For Li2ZrNiO4 (C2/m), we look for the strain along [010] under uniaxial stress that gives a mean nearest-neighbour distance of 2.0873 Å, to within 0.0005 Å. Each run is a MACE-MPA-0 calculation in MACE 0.3.16. We can carry out runs at -2.4, -1.6, -0.8 and 0 % and at no other settings.

At 0 %, the starting point, the result is 2.0834 Å. Starting at an end of the range gave a value that was too low. That leaves a single direction to search in, and the next choice is −0.8 %. It yields 2.0872 Å. The search is finished, since this value is close enough to 2.0873 Å. It took two runs.